We look for the pressure that brings the band gap of SiGeO4 (Cmmm) to 3.12 eV. A deviation of 0.01 eV is allowed. The method is PBEsol, in FLEUR. We can run the calculation at 0, 1.5, 3 and 6 GPa only.

First run: 0 GPa. Result: 3.04 eV. The first run sat at an end of the range. Its value was too low. So only the settings on one side are left. We try 1.5 GPa next and get 3.12 eV. The result is close enough to 3.12 eV. The search ends after two runs.